Goal: a band gap of 0.420 eV for WMoSeS3 (P3m1), within 0.020 eV, by choice of biaxial strain in the (0001) plane. The runs are done with PBE+D3(BJ) in VASP. Only the settings -1.6, -0.8, 0, +0.8 and +1.6 % are available for runs.

The search begins at -0.8 %, with a result of 0.754 eV.

Since the value is too high and the direction is unknown, we try +0.8 %. This gives 0.570 eV.

From the last two runs, a linear estimate gives roughly +2.10 %. The nearest setting is +1.6 %, with a result of 0.421 eV.

This meets the target of 0.420 eV within the tolerance, and the search stops.